Which of 9 crystals of space group Pm has a minimum optical phonon frequency of 38.37 cm⁻¹, within 3.00 cm⁻¹? To answer this, the minimum optical phonon frequency is calculated candidate by candidate at the PET-MAD-S 1.6 level using UPET 0.3.1. The candidates are listed below together with their bulk modulus, as obtained in earlier calculations.

| candidate | bulk modulus (GPa) |
|---|---|
| YAlGa2N4 | 166.1 |
| ZrV3Si4 | 164.4 |
| Hf2Te3Se | 19.4 |
| Nb3Ga3N8 | 119.3 |
| Ga2In2SbN3 | 95.5 |
| Cu3Ag2PdSn2 | 106.2 |
| Ba4ClF7 | 34.0 |
| Ga5In3C6 | 109.3 |
| Ta2W2Si5Ge3 | 167.8 |

In the case of crystals of space group Pm, earlier work shows that a higher bulk modulus is largely associated with a higher minimum optical phonon frequency, and the search is steered accordingly. The first candidate, Cu3Ag2PdSn2, gives a minimum optical phonon frequency of 54.51 cm⁻¹. The result is above the target, so Ga2In2SbN3, with a lower bulk modulus of 95.5 GPa, is calculated next and gives 47.16 cm⁻¹. As this exceeds the target, a crystal with a lower bulk modulus is chosen next: Ba4ClF7, with 34.0 GPa, which gives 36.43 cm⁻¹. As this matches the target within the tolerance, the crystal sought has been found and the search terminates.